The task is to find, among 12 films with (010) faces that contain oxygen, a crystal whose minimum direct gap is 1.78 eV, within 0.10 eV. Each candidate is calculated in turn with PBEsol as implemented in VASP 6.6.1. Earlier calculations provide the mean nearest-neighbour distance for every candidate. These values are collected below.

| candidate | crystal structure | film | mean nearest-neighbour distance (Å) |
|---|---|---|---|
| MgZn2CdO4(010) | Cm | 6.6 Å | 1.9374 |
| MgCd3O4(010) | Amm2 | 13.0 Å | 2.0560 |
| MgZnO2(010) | – | 11 Å, Mg at the surface | 1.9315 |
| Pb3C3S2O7(010) | – | 8 Å, S at the surface | 1.5813 |
| NaMoO3F(010) | P2_1/m | 7.4 Å | 1.9025 |
| GeSnO4(010) | Cmmm | 16.4 Å | 1.9327 |
| Mg3Zn2O5(010) | Immm | 8.5 Å | 2.1011 |
| In2O3(010) | Pbcn | 5.5 Å | 2.0855 |
| Na2SO4(010) | Fddd | 4.9 Å | 1.7297 |
| ZrTiO4(010) | P2_1/m | 5.8 Å | 1.8555 |
| Li2TaNbO6(010) | Amm2 | 6.6 Å | 1.8677 |
| Ca2PbO4(010) | Pbam | 14.6 Å | 2.2090 |

In films with (010) faces that contain oxygen, as earlier results show, those with a larger mean nearest-neighbour distance mostly have a smaller minimum direct gap. The search is directed accordingly.

The first candidate is Mg3Zn2O5(010), with a minimum direct gap of 2.47 eV.

Since the result is too high, the next candidate should have a larger mean nearest-neighbour distance. We choose Ca2PbO4(010), with 2.2090 Å, and obtain 1.80 eV.

No further crystals need to be examined, since this one meets the target within the tolerance.